**Selecting among crystals of space group P6_3/mmc by maximum instantaneous d-shell moment**

This section follows a search through 13 crystals of space group P6_3/mmc for a maximum instantaneous d-shell moment of 1.325 μB, with a tolerance of 0.060 μB, where each candidate was calculated in turn with PBEsol+DMFT in w2dynamics. The crystal structures used here had been relaxed beforehand with r2SCAN. The calculations assume a paramagnet at 600 K.

Earlier calculations give the maximum lasting d-shell moment of every candidate, and these values are collected in the following table.

| candidate | max. lasting moment of a d shell (μB) |
|---|---|
| Rh | 0.1 |
| Ti2S | 0.1 |
| AlCuO2 | 0.0 |
| TiN | 0.1 |
| V2SnC | 0.2 |
| YNbN2 | 0.0 |
| Fe3As | 1.8 |
| Pd | 0.1 |
| Ni3Sn | 0.1 |
| Nb2Al3Ni | 0.1 |
| Mn3Ge | 3.1 |
| Ta2Al3Rh | 0.1 |
| Ti3GaC2 | 0.1 |

Earlier results for crystals of space group P6_3/mmc show that those with a larger maximum lasting d-shell moment mostly have a larger maximum instantaneous d-shell moment, and this guided the choice of candidates.

1. For Fe3As, the first candidate, the calculated maximum instantaneous d-shell moment is 2.360 μB.
2. The value is too high, which points to a crystal with a smaller maximum lasting d-shell moment, and V2SnC, whose maximum lasting d-shell moment is 0.2 μB, yields 1.819 μB.
3. Being too high, the result leads to AlCuO2, a candidate with a smaller maximum lasting d-shell moment of 0.0 μB. Its calculation gives 0.365 μB.
4. The value is too low, which points to a crystal with a larger maximum lasting d-shell moment, and Rh, whose maximum lasting d-shell moment is 0.1 μB, yields 1.329 μB.

This crystal meets the target within the tolerance and ends the search.